For In2AsP (P-4m2), the biaxial strain in the (100) plane is adjusted until the minimum optical phonon frequency comes to 38.80 cm⁻¹, within 0.70 cm⁻¹. The minimum optical phonon frequency is calculated with GFN1-xTB in tblite 0.8.0. Runs are available only at -2, -1, 0, +1 and +2 %.

Starting at 0 %, the calculation gives 33.32 cm⁻¹.

This lies below the target. A single run cannot show the trend, so the next run is at -2 %. The result is 19.76 cm⁻¹.

The last two runs, joined by a straight line, point to about +0.8 %. The next run is at +1 %, the nearest setting. It gives 36.89 cm⁻¹.

The result is closer but not yet there. A run further on, at +2 %, gives 40.14 cm⁻¹.

No available setting reaches 38.80 cm⁻¹ within the tolerance. The bracketing neighbours are +1 % and +2 %. The closest result is 40.14 cm⁻¹, from +2 %. A straight line through both results crosses the target at roughly +1.6 %.